Screening films with (11-20) faces by ionisation energy

We search 14 films with (11-20) faces for an ionisation energy of 6.26 eV, within 0.10 eV, using PBE calculations in Quantum ESPRESSO, one candidate after another.

Before starting, look at the band gap of the candidates, which earlier calculations provide:

```
candidate          crystal structure                   film  band gap (eV)
La2AgIrSb2(11-20)                R3m                  4.7 Å            0.6
Ga2PN(11-20)                       –  8 Å, N at the surface            0.8
Cd5Se2S3(11-20)                  R3m                  8.5 Å            1.5
CaGa2P2(11-20)              P6_3/mmc                  3.9 Å            0.7
SrMgTeSe(11-20)                  R3m                  6.5 Å            1.8
HgZnTe2(11-20)                  P3m1                  9.0 Å            1.2
AlGa2AsP2(11-20)                P3m1                  4.0 Å            1.9
In2SbAs(11-20)                  P3m1                  6.8 Å            0.8
Li2TaNbO6(11-20)                 R-3                 10.4 Å            3.2
CdSnSb2(11-20)                   R3m                  4.7 Å            0.7
LiScS2(11-20)                   R-3m                  3.7 Å            2.9
GeSn3C2(11-20)                  P3m1                  7.6 Å            0.3
Ge2SnTeSe2(11-20)               P3m1                  6.2 Å            0.6
RbClO3(11-20)                    R3m                  6.1 Å            5.3
```

Among films with (11-20) faces, earlier results show that a larger band gap mostly goes with a higher ionisation energy. We use this to choose the next candidate.

The first candidate is CaGa2P2(11-20), with an ionisation energy of 3.83 eV. Since the result is too low, we pick a crystal with a larger band gap, namely Li2TaNbO6(11-20) (3.2 eV), and get 6.82 eV. A straight line through the last two results puts the target at a band gap of about 2.7 eV. Among the candidates left, LiScS2(11-20) comes nearest (2.9 eV), and it gives 6.26 eV. The search among the candidates therefore ends with this crystal, whose result lies within the tolerance.